Search over pressure for a prescribed mean nearest-neighbour distance of Hf (hcp)

At which pressure does the mean nearest-neighbour distance of Hf (hcp) come to 3.080 Å within 0.002 Å? This was determined from a series of PBEsol calculations performed with VASP 6.6.1. Runs are available at 0, 1.5, 3, 4.5 and 6 GPa and at no other settings.

At 4.5 GPa, the calculated value is 3.056 Å.

Given that pressure usually brings the atoms closer together, and that the value found so far is too low, the search continues at 1.5 GPa. The result there is 3.079 Å. This lies within the tolerance, and the search ends here.